The search concerns Li4MgZnSiGeO8 (Pm): which pressure gives a band gap of 4.62 eV, within 0.01 eV? It is carried out with r2SCAN+D3(BJ) in the unnamed code. Runs can be performed at the following settings only: 0, 1.5, 3, 4.5 and 6 GPa.

The first run is made at 0 GPa. Result: 4.57 eV. The result from the first run, made at one end of the settings, is too low. The search is thus confined to one side, and 1.5 GPa follows. The value obtained is 4.62 eV. This is within the tolerance of the target, and the search ends.